A crystal with a chosen mean nearest-neighbour distance among crystals of space group P1 that contain sulfur

The question is which of 13 crystals of space group P1 that contain sulfur reaches a mean nearest-neighbour distance of 2.288 Å, within 0.030 Å. Each candidate is calculated in turn, with PBEsol in GPAW 26.7.0. The candidates, with their known mean atomic mass:

```
candidate       mean atomic mass (u)
GaInAu2S6                         77
Cs4H4Se3SO16                      38
Zn4Te2SeS                         78
Sn5Pb3Te4Se2S2                   122
Rb4B4Se5S7                        50
GaIn3Te3S                        104
Ge2SnS4O2                         47
AlGa3Te2Se2S2                     71
SiSn3Se4S4                        69
Cu3SbS4                           55
ZrVTeS7                           49
CsK3Se5S                          68
Al3Ga5Te2Se2S4                    61
```

Earlier data on crystals of space group P1 that contain sulfur: mean atomic mass and mean nearest-neighbour distance mostly rise together. So a higher mean atomic mass points to a larger mean nearest-neighbour distance. This guides the selection.

The first candidate, Cs4H4Se3SO16, gives 1.622 Å. Too low. So the next candidate has a higher mean atomic mass. This is Zn4Te2SeS, at 78 u. Result: 2.442 Å. Above the target. Next candidate: CsK3Se5S, with a lower mean atomic mass of 68 u. Result: 2.733 Å. This step went away from the target, although the rule of thumb said otherwise. So the mean atomic mass does not explain everything. CsK3Se5S is set aside, and the search continues. Since the value lies above the target, the search moves to a lower mean atomic mass and takes ZrVTeS7 (49 u), which yields 2.301 Å. It matches 2.288 Å within the tolerance. The search ends with this crystal.